Search for a target shear modulus among crystals that contain palladium

Which of 15 crystals that contain palladium has a shear modulus of 47 GPa, within 2 GPa? To answer this, the shear modulus is computed with MEAM, using LAMMPS, for one candidate at a time. The following table summarizes the mean nearest-neighbour distance of the candidates, as obtained in earlier calculations.

| candidate | mean nearest-neighbour distance (Å) |
|---|---|
| Ni3Pd2 (C2/m) | 2.57 |
| NiPd (P4/nmm) | 2.56 |
| Ni3Pd (Cu3Au type) | 2.58 |
| Co5Pd3 (Pm) | 2.53 |
| Co7Pd3 (P3m1) | 2.53 |
| NiPd3 (Cu3Au type) | 2.70 |
| Ni5Pd (C2/m) | 2.50 |
| Ni6Pd (R-3) | 2.50 |
| Ni6Pd (Immm) | 2.48 |
| AlPd8 (I4/mmm) | 2.67 |
| Cu2Pd5 (C2/m) | 2.57 |
| Ni5Pd (P2/m) | 2.51 |
| Ni5Pd3 (P2/m) | 2.58 |
| NiPd (P4mm) | 2.59 |
| Co4Pd (Cmcm) | 2.48 |

Earlier results for crystals that contain palladium show that those with a larger mean nearest-neighbour distance mostly have a lower shear modulus. This guides the choice of candidates.

The first calculation is made for Ni5Pd3 and yields 71 GPa. Because the last result is too high, the search moves to a crystal with a larger mean nearest-neighbour distance, namely AlPd8 (2.67 Å). The result is 46 GPa. This is close enough to the target of 47 GPa, and the search among the crystals ends here.